The biaxial strain in the (001) plane that gives Ni2Cu5 (C2/m) a chosen density

Here, PBEsol calculations in the unnamed plane-wave code locate the biaxial strain in the (001) plane that gives Ni2Cu5 (C2/m) a density of 9.31 g/cm³ to within 0.01 g/cm³. Only the settings 0, +1.2, +2.4 and +3.6 % are available for this search.

The initial setting is 0 %, and the result is 9.40 g/cm³.

So far the result is too high, and stretching a crystal usually lowers its density. The next run therefore uses +1.2 % and yields 9.31 g/cm³. With this result inside the tolerance, the search concludes after two runs.